## Setting the lattice parameter c of SiGe2C (P-6m2) through the choice of pressure

Using VASP with r2SCAN+D3(BJ), we change the pressure for SiGe2C (P-6m2) until its lattice parameter c lies within 0.03 Å of 7.13 Å. You can run the calculation at 0, 0.5, 1 and 1.5 GPa, but at no other setting.

The run at 0 GPa comes first and returns 7.57 Å. So far the result is too high, and pressure usually shortens the lattice parameters. The search therefore moves to 0.5 GPa and obtains 7.27 Å. The change helped but was not enough. At 1 GPa, further along, the result is 7.14 Å. That meets the target 7.13 Å within the tolerance. Search complete after three runs.